The aim here is to find, among 9 sheets that contain iron, one with a work function of 4.332 eV to within 0.100 eV. Each candidate gets its own PBE+D3(BJ) calculation in VASP, one after the other.

We already have the mean nearest-neighbour distance for all candidates from earlier work, as follows.

| candidate | form | mean nearest-neighbour distance (Å) |
|---|---|---|
| FeCoO4 | 2 layers | 1.876 |
| Fe2TeSe | 2 layers | 2.434 |
| FeRuTeC | single layer | 2.177 |
| FeS | single layer | 2.163 |
| Ca2FeClO3 | single layer | 2.181 |
| Mn2FeO6 | single layer | 1.905 |
| NbFeTe3 | single layer | 2.664 |
| NbFeSe4 | single layer | 2.442 |
| FeTe | 4 layers | 2.554 |

Previous calculations on sheets that contain iron show a pattern: where the mean nearest-neighbour distance is larger, the work function is mostly smaller. This steers our choice.

The first candidate is Mn2FeO6, and it gives 7.251 eV.

The value is too high, so we went for FeTe, which has a larger mean nearest-neighbour distance of 2.554 Å. It gives 4.310 eV.

So this is the crystal we were looking for, and the search ends after two runs.